## Screening crystals that contain strontium by band gap

The question: which of 12 crystals that contain strontium has a band gap of 1.840 eV, within 0.090 eV? We calculate the band gap with r2SCAN+rVV10 in VASP, one candidate at a time. For the structures, we relied on a prior relaxation with rev-vdW-DF2.

The table below gives the mean atomic mass of each candidate, which is known beforehand.

| candidate | mean atomic mass (u) |
|---|---|
| Sr2Pb2SO3 (Fmm2) | 84 |
| Sr2N (R-3m) | 63 |
| SrGeI2F2 (R-3m) | 75 |
| SrSiN2 (P-6m2) | 36 |
| SrSnO2 (P4mm) | 60 |
| Sr3As4P2Cl4 (P3m1) | 59 |
| SrPbPI (R3m) | 113 |
| Sr2Bi2Se5 (P-3m1) | 110 |
| Sr2Zr2Te3Se3 (Amm2) | 98 |
| SrLaC12 (P4/mmm) | 26 |
| SrSnI2Br2 (R3m) | 103 |
| Sr2TaBiO6 (Pmm2) | 66 |

Among crystals that contain strontium, a higher mean atomic mass mostly goes with a larger band gap, according to earlier results. That helps us pick the next candidate.

First up is SrSnO2, with a band gap of 1.260 eV. Since the result is below the target, we pick Sr2Pb2SO3, with a higher mean atomic mass of 84 u. Result: 0.839 eV. This goes against the rule of thumb: Sr2Pb2SO3 takes us further from the target. The mean atomic mass is only part of the story, so we keep looking. Since the result is below the target, we pick SrPbPI, with a higher mean atomic mass of 113 u. Result: 1.795 eV. This is the crystal we were looking for, found after three runs.